Which of 12 films that contain fluorine has an ionisation energy of 11.4 eV, within 0.2 eV? The ionisation energy is calculated with PBE0@PBE in GPAW 26.7.0, one candidate at a time. The crystal structures were relaxed beforehand with PBE.

Earlier calculations provide the band gap of all candidates. They are listed here.

```
candidate       crystal structure                    film  band gap (eV)
CsLaNF(11-20)                 R3m                   5.8 Å          2.095
MgZnF4(100)                  Cmmm                  13.4 Å          7.414
CaF2(010)                       –   8 Å, F at the surface          8.719
Ca2PbF6(10-10)              P-3m1                   3.5 Å          6.256
Ca2BrF3(010)                    –  8 Å, Br at the surface          4.654
CdF2(111)                fluorite                  15.9 Å          5.814
NaBiF4(11-20)                R-3m                   6.2 Å          5.983
KF(001)                 rock salt                   5.4 Å          7.663
NaHClF(11-20)                 R3m                  10.2 Å          6.917
YF3(010)                     Pnma                  10.4 Å         10.242
CaCdF4(100)                  Pmmn                   5.8 Å          6.500
HfAlN2F(11-20)              P-6m2                   8.3 Å          2.342
```

Among films that contain fluorine, a larger band gap has mostly gone with a higher ionisation energy in earlier results. The search uses this to pick the next candidate. The first candidate is NaBiF4(11-20), with an ionisation energy of 8.0 eV. This is too low, so a crystal with a larger band gap is next: CaF2(010), at 8.719 eV. It gives 10.2 eV. A linear estimate from the last two results gives a band gap of about 10.211 eV. Of the remaining candidates, YF3(010) (10.242 eV) is closest. It yields 11.4 eV. This crystal meets the target of 11.4 eV, so the search stops here.